We searched 10 crystals of two elements for a transverse speed of sound of 3.474 km/s within 0.100 km/s, calculating one candidate at a time with MACE-MPA-0 in MACE.

Candidates and their mean atomic mass, known beforehand:

| candidate | mean atomic mass (u) |
|---|---|
| CsHg2 (cubic Laves) | 178 |
| ZrS (WC type) | 62 |
| Co3Tc (Cu3Au type) | 68 |
| NbP (I4_1md) | 62 |
| Ca3Au8 (Im-3m) | 154 |
| CuIr (WC type) | 128 |
| Ni2Au (Immm) | 105 |
| CoNi3 (Cmmm) | 59 |
| SiO2 (I-42d) | 20 |
| CoRu (NiAs type) | 80 |

The choice is guided by earlier results for crystals of two elements: where the mean atomic mass is higher, the transverse speed of sound is mostly lower. We start with Ni2Au, which gives 1.975 km/s. Too low. Next is CoNi3, with the lower mean atomic mass of 59 u, giving 3.442 km/s. That matches 3.474 km/s within tolerance, and this crystal is the one looked for, found after two runs.